The lattice parameter c of Ge3Te2Se (C2/m) is to reach 7.17 Å within 0.01 Å. The pressure needed is found by calculations with PET-OMat-S in UPET. The available settings are limited to 0, 1, 2, 3 and 4 GPa.

First run at 0 GPa gives 7.22 Å. It is known that pressure usually shortens the lattice parameters. With the value too high, this favours 2 GPa, which gives 7.13 Å. By a straight line through the last two runs, the target lies at about 1.1 GPa. Run at 1 GPa, the nearest available: 7.18 Å. The search is complete after three runs, as this result lies within tolerance.